The question is at which biaxial strain in the (001) plane the mean nearest-neighbour distance of Co3SnC (Pm-3m) reaches 2.0499 Å, within 0.0020 Å. I answered it with PBE calculations in GPAW. The settings available are -2.4, -1.2, 0, +1.2 and +2.4 %. No other values can be run.

At 0 % the result is 2.0840 Å. The value so far is too high. Since stretching a crystal usually moves its atoms apart, the next setting to try is -1.2 %, and that gives 2.0670 Å.

From the last two results, a straight line hits the target at roughly -2.4 %. The nearest setting, -2.4 %, gives 2.0504 Å. That is within the tolerance, so the search stops here.